Finding the pressure that gives TlPbI2Br (P4/mmm) a chosen lattice parameter a

We seek the pressure at which TlPbI2Br (P4/mmm) has a lattice parameter a of 6.08 Å, to within 0.02 Å. The answer comes from PBEsol calculations run in VASP. No settings other than 0, 1.5, 3 and 6 GPa can be run.

The search begins at 0 GPa, which yields 6.22 Å. The value so far is too high. It is known that pressure usually shortens the lattice parameters. The next run therefore uses 1.5 GPa, which gives 6.08 Å. The target of 6.08 Å is thus met within the tolerance. The search ends after two runs.